Sequential LAK calculations in VASP 6.6.1 are used to identify, among 8 sheets that contain molybdenum, a crystal with an ionisation energy of 4.930 eV within 0.050 eV. All structures had been relaxed with PBEsol prior to these calculations.

For each candidate, the band gap is available from earlier calculations and is given in the table below.

<table>
<tr><th>candidate</th><th>band gap (eV)</th></tr>
<tr><td>WMoTe2Se2</td><td>1.5</td></tr>
<tr><td>WMoO4</td><td>1.4</td></tr>
<tr><td>WMo3S8</td><td>2.0</td></tr>
<tr><td>W2MoTe6</td><td>1.3</td></tr>
<tr><td>WMoTe4</td><td>1.3</td></tr>
<tr><td>W3MoS8</td><td>2.0</td></tr>
<tr><td>MoTe2</td><td>1.4</td></tr>
<tr><td>WMo2Te6</td><td>1.3</td></tr>
</table>

Earlier results for sheets that contain molybdenum show that a larger band gap mostly accompanies a higher ionisation energy. This trend guides the choice of candidates.

1. For W3MoS8, the first candidate, the calculated ionisation energy is 5.977 eV.
2. Since the result is too high, the next candidate has a smaller band gap. WMoTe2Se2, with 1.5 eV, gives 4.910 eV.

With this result, the crystal matching the target of 4.930 eV is found.